# Finding the pressure at which Sr (fcc) has the desired volume per atom

At what pressure does the volume per atom of Sr (fcc) reach 50.03 Å³, within 0.20 Å³? This is determined by calculations with PBEsol in VASP. Only the settings 0, 0.5, 1 and 1.5 GPa are available for runs.

The first run, at 1.5 GPa, gives 47.11 Å³. The value obtained is too low. Physically, pressure lowers the volume per atom. The search accordingly proceeds to 1 GPa, with a result of 48.47 Å³.

The last two runs, joined by a straight line, point to about 0.43 GPa. At 0.5 GPa, the nearest setting available, the result is 50.02 Å³. Since this is within the tolerance, the search is closed, having taken three runs in total.

The following table gives every run described so far, in order of execution.

```
pressure (GPa)  volume per atom (Å³)
1.5                            47.11
1                              48.47
0.5                            50.02
```